There are 11 crystals that contain indium to choose from, and the aim is an effective electron mass of 0.269 mₑ, within 0.008 mₑ. Each candidate's effective electron mass is computed separately at the PBEsol level in VASP 6.6.1.

The band gap of every candidate is already known from previous calculations. The values are as follows.

```
candidate	band gap (eV)
Al2InP2N (Imm2)	0.837
Sc3In5N8 (P222)	1.115
ScInN2 (P-4m2)	1.236
In6TeO12 (R-3)	1.155
Al5In2Sb7 (I-4m2)	0.830
AlIn4AsP4 (Cm)	0.727
AlIn5As3P3 (P3m1)	0.300
NbInO4 (Cmmm)	2.028
GaInO3 (Pnma)	1.770
Y3Ga3In2N8 (Cm)	1.129
GaInCdSe4 (I-4)	1.053
```

Among crystals that contain indium, a larger band gap has generally gone together with a larger effective electron mass in earlier results. The search makes use of this.

First in line is NbInO4, with a calculated effective electron mass of 0.623 mₑ. To lower the result, a candidate with a smaller band gap is needed, and GaInCdSe4 (1.053 eV) is calculated next, giving 0.107 mₑ. A linear estimate places the target at a band gap of about 1.359 eV, and the remaining candidate nearest to it is ScInN2, whose band gap is 1.236 eV. Its result is 0.267 mₑ. This is the crystal that was looked for, and no further candidates need be examined.